One at a time, candidates from 11 crystals of space group I-4m2 that contain sulfur are calculated with MACE-MPA-0 in MACE 0.3.16, until one shows a maximum zone-centre phonon frequency without LO shift of 307.50 cm⁻¹ within 5.00 cm⁻¹. The following values of volume per atom come from earlier calculations on the candidates.

| candidate | volume per atom (Å³) |
|---|---|
| MgHg4S5 | 26.3 |
| MgZn4S5 | 20.8 |
| Zn4CdS5 | 21.3 |
| Mg6ZnS7 | 22.8 |
| Zn3SeS2 | 21.3 |
| InGeSbS4 | 22.9 |
| ZnPb2Se2S | 32.7 |
| ZnCd2Se2S | 26.7 |
| Mg3Te2S | 30.5 |
| Mg3Se2S | 25.9 |
| YGeSbS4 | 23.7 |

Among crystals of space group I-4m2 that contain sulfur, a larger volume per atom has mostly gone with a lower maximum zone-centre phonon frequency without LO shift in earlier results, and the search uses this as a guide. For the first candidate, Mg3Te2S, the result is 294.07 cm⁻¹. To bring the value up, a crystal with a smaller volume per atom is chosen: ZnCd2Se2S, at 26.7 Å³. It gives 252.99 cm⁻¹. The result for ZnCd2Se2S does not follow the rule of thumb and lies further from the target. Other factors besides the volume per atom play a part, and the search goes on. To bring the value up, a crystal with a smaller volume per atom is chosen: Mg6ZnS7, at 22.8 Å³. It gives 399.37 cm⁻¹. Joining the last two results with a straight line points to a volume per atom of roughly 25.2 Å³. Of those left, Mg3Se2S, at 25.9 Å³, is nearest. It gives 319.72 cm⁻¹. A straight line through the last two results puts the target at a volume per atom of about 26.4 Å³. Among the crystals left, MgHg4S5 comes nearest, at 26.3 Å³, and gives 307.68 cm⁻¹. Since the value is within the tolerance, this crystal is the answer, and no further crystals need to be checked.